### Finding a crystal with the wanted static permittivity among crystals of three elements

The question was which of 13 crystals of three elements had a static permittivity of 9.4, within 1.0. I calculated the static permittivity for one candidate at a time with PBEsol in VASP.

The minimum direct gap of each candidate was already known from earlier calculations:

```
candidate	minimum direct gap (eV)
Sc3GaN4 (P-6m2)	1.3
Si7SnC8 (F-43m)	1.3
Be3CdO4 (Pm)	1.7
ZrSn3C4 (P-43m)	2.1
Ca2HN (P-3m1)	1.8
Cs2NaBr3 (P-3m1)	4.0
Li2IBr (R3m)	3.9
Cs2ZrCl6 (Fm-3m)	3.7
GaPO4 (I-4)	5.1
MgGeN2 (I-42d)	2.6
AlPS4 (I-4)	2.5
Si2GeN4 (R3m)	2.6
ScAgO2 (I4_1/amd)	1.9
```

In earlier results for crystals of three elements, the static permittivity was mostly lower when the minimum direct gap was larger, which I used to pick the next candidate.

The search began with ScAgO2, for which I got 88.9. Too high, so I moved to a larger minimum direct gap and tried Cs2NaBr3, whose minimum direct gap is 4.0 eV. The result was 6.9. From a linear estimate based on the last two results, the target corresponded to a minimum direct gap of roughly 3.9 eV. The closest remaining candidate was Li2IBr, at 3.9 eV, which gave 5.0. The step to Li2IBr led away from the target, against expectation, so the minimum direct gap did not tell the whole story. The search continued. Since the value was too low, I went for Cs2ZrCl6, with a smaller minimum direct gap of 3.7 eV. It came out at 7.0. That was too low, so I took a crystal with a smaller minimum direct gap next: MgGeN2, with a minimum direct gap of 2.6 eV. It gave 9.3. That was within the tolerance of the target, so this crystal was the one I was looking for.